### Matching a wanted longitudinal speed of sound within crystals of space group P3m1

Which of 10 crystals of space group P3m1 has a longitudinal speed of sound of 3.3 km/s, within 0.1 km/s? To find out, I calculated the longitudinal speed of sound with SevenNet-l3i5+D3(BJ) in SevenNet for one candidate after another. Each candidate is listed below with its mean atomic mass, known in advance.

| candidate | mean atomic mass (u) |
|---|---|
| ZnCd3Te2Se2 | 102 |
| ZnCdSe2 | 84 |
| GaAlP2 | 40 |
| GaInN2 | 53 |
| ZnHgS2 | 83 |
| LuYO3 | 62 |
| MgCd3Te2Se2 | 97 |
| LaAgSeO | 85 |
| GaAlN2 | 31 |
| GaInP2 | 62 |

For crystals of space group P3m1, the earlier data suggest a pattern: the mean atomic mass and the longitudinal speed of sound mostly move in opposite directions. So when I needed a lower longitudinal speed of sound, I looked at candidates with a higher mean atomic mass. The search began with ZnHgS2, which gave a longitudinal speed of sound of 3.8 km/s. Too high. I picked ZnCdSe2 next, with a higher mean atomic mass of 84 u, and obtained 3.6 km/s. Since the result was too high, the next candidate needed a higher mean atomic mass. I chose LaAgSeO, with 85 u, and got 3.6 km/s. The result was above the target, so the next run was MgCd3Te2Se2, with its higher mean atomic mass of 97 u. It gave 3.3 km/s. This crystal is the one I was looking for, so the search ends here.